For Ni3PtSiGe3 (Pm), we search for the strain along [001] under uniaxial stress that gives a volume per atom of 13.995 Å³ within 0.004 Å³, using SevenNet-0 in SevenNet. Runs exist only at the following settings: -2.4, -1.6, -0.8 and 0 %.

The first run, at 0 %, gives 14.080 Å³. So far the result is too high. Because stretching a crystal usually gives it more volume, the next run uses -1.6 % and obtains 14.025 Å³. A straight line through the last two runs reaches the target at about -2.47 %. The nearest available setting is -2.4 %, which gives 13.996 Å³. The result is close enough to the target, and no further run is needed.